The target is a mean nearest-neighbour distance of 1.983 Å for MgZnO2 (Pm), with a tolerance of 0.001 Å. The setting varied is the biaxial strain in the (010) plane. Each run uses PET-OMat-S in UPET. Only the settings -2, -1, 0, +1 and +2 % were available for the runs.

Run one is at 0 %, with a result of 1.994 Å. The value obtained so far is too high. Since stretching a crystal usually moves its atoms apart, the search moves to −1 %. This run gives 1.988 Å. A straight line through the last two runs reaches the target at about −1.8 %. The nearest available setting is −2 %. It gives 1.983 Å. The result falls within the tolerance. In total, the search took three runs.

For reference, every run from this screening is given below. The rows follow the order of execution.

| strain (%) | mean nearest-neighbour distance (Å) |
|---|---|
| 0 | 1.994 |
| −1 | 1.988 |
| −2 | 1.983 |